The question is which share of S replaced by Te brings the lattice parameter c of Cd6SeS5 (Cm) to 10.670 Å, within 0.050 Å. Calculations with r2SCAN in VASP answer it. Runs are possible only at 0, 20, 60, 80 and 100 %.

First setting: 60 %. Result: 10.504 Å.

Too low. A probe at 80 % is needed to find the direction. It yields 10.694 Å. This matches the target within the tolerance. The search ends here.